Task: among 12 crystals that contain indium, find one whose elastic constant C12 is 46 GPa, within 5 GPa. The elastic constant C12 comes from CHGNet 0.3.0 calculations in the chgnet package, done one at a time.

The mean nearest-neighbour distance of each candidate is known from earlier calculations:

| candidate | structure | mean nearest-neighbour distance (Å) |
|---|---|---|
| InAs | wurtzite | 2.6825 |
| In2O3 | R-3c | 2.1532 |
| AlIn3N4 | R3m | 2.0715 |
| InAg2SbO5 | P4mm | 2.1481 |
| InNi2PO6 | R3 | 1.8442 |
| YIn3 | Cu3Au type | 3.2891 |
| In2MoO6 | P4_2/mnm | 1.9942 |
| AlInP2 | P3m1 | 2.4240 |
| InSb | zinc blende | 2.8767 |
| GaInAs2 | P3m1 | 2.5436 |
| TaInAg2O5 | P4mm | 2.1123 |
| BaIn2As2 | P6_3/mmc | 2.9043 |

Previous results for crystals that contain indium suggest a link: a larger mean nearest-neighbour distance mostly comes with a lower elastic constant C12. The choice of candidates follows this.

The first calculation, for InNi2PO6, gives 160 GPa.

Too high. The search moves to a larger mean nearest-neighbour distance and takes InAs (2.6825 Å). Its result is 30 GPa.

Joining the last two results by a straight line suggests a mean nearest-neighbour distance of about 2.5793 Å. GaInAs2, at 2.5436 Å, is the nearest remaining candidate and gives 43 GPa.

This crystal is the one that was looked for, and the search ends after three runs.